### The mean nearest-neighbour distance across crystals that contain tantalum and the search for a target value

We search 15 crystals that contain tantalum for one with a mean nearest-neighbour distance of 2.92 Å to within 0.03 Å. Candidates are calculated one after another using PBE in VASP.

For all candidates, the mean atomic mass is known in advance, as given in the following table.

| candidate | mean atomic mass (u) |
|---|---|
| TaNbC2 (Imm2) | 74.5 |
| TaO2 (P4_2/mnm) | 71.0 |
| Ta5NbB4 (P4/m) | 104.1 |
| HfTaVC3 (C2/c) | 74.4 |
| TaO2F (P4/mmm) | 58.0 |
| TaNi3 (Pmmn) | 89.3 |
| HfTa6SiC4 (P-6m2) | 111.7 |
| HfTi4Ta5Si6 (Amm2) | 90.2 |
| TaNbGaCo3 (P-6m2) | 86.7 |
| TiTa2Nb2Ru5 (P4/mmm) | 110.1 |
| TaCu (NiAs type) | 122.2 |
| LuTaO4 (R-3m) | 70.0 |
| ZrTi2TaN4 (P4mm) | 53.0 |
| Ta4NbWC6 (P3m1) | 89.4 |
| HfTa2 (cubic Laves) | 180.1 |

Among crystals that contain tantalum, a higher mean atomic mass has mostly gone together with a larger mean nearest-neighbour distance in earlier results, and the choice of candidates is guided by this.

Starting with ZrTi2TaN4, we obtain a mean nearest-neighbour distance of 2.12 Å.

The value falls short of the target, so we turn to a higher mean atomic mass and calculate TaCu (122.2 u), which yields 2.47 Å.

The result lies below the target. Moving to a higher mean atomic mass, we calculate HfTa2 (mean atomic mass 180.1 u) and find 2.93 Å.

This crystal is therefore the one that was sought, and the search ends after three runs.